Using PBEsol in VASP 6.6.1, I calculated the ionisation energy for one candidate at a time, to find which of 12 films that contain silicon reaches 5.382 eV within 0.100 eV.

From earlier calculations, the mean nearest-neighbour distance of every candidate is already known. The values are as follows.

| candidate | crystal structure | film | mean nearest-neighbour distance (Å) |
|---|---|---|---|
| SnGeSiC(11-20) | R3m | 3.7 Å | 2.004 |
| MgSiP2(110) | I-42d | 8.1 Å | 2.280 |
| CaMgSi(010) | Pnma | 11.0 Å | 2.784 |
| Si15As2N18(0001) | – | 7 Å, As at the surface | 1.789 |
| Y2Si2O7(110) | C2/m | 16.1 Å | 1.742 |
| CdSiN2(11-20) | R3m | 4.7 Å | 1.808 |
| SnSiO4(010) | P2_12_12 | 9.8 Å | 1.767 |
| Mg6SiSn2(001) | Immm | 21.0 Å | 2.788 |
| Rb2SiF6(110) | Fm-3m | 11.9 Å | 1.973 |
| Mg6SiGe2(001) | Immm | 20.2 Å | 2.729 |
| Ga2SiGeO7(010) | Cm | 12.4 Å | 1.730 |
| LiInSi2O6(001) | C2/c | 7.6 Å | 1.693 |

For films that contain silicon, earlier results indicate that the ionisation energy is mostly lower where the mean nearest-neighbour distance is larger. The choice of candidates followed this. I began with SnSiO4(010), whose ionisation energy came out as 7.141 eV. The result being too high, the next candidate was MgSiP2(110), which has a larger mean nearest-neighbour distance (2.280 Å). It gave 5.400 eV. The search can stop here, as this crystal matches the target value, 5.382 eV.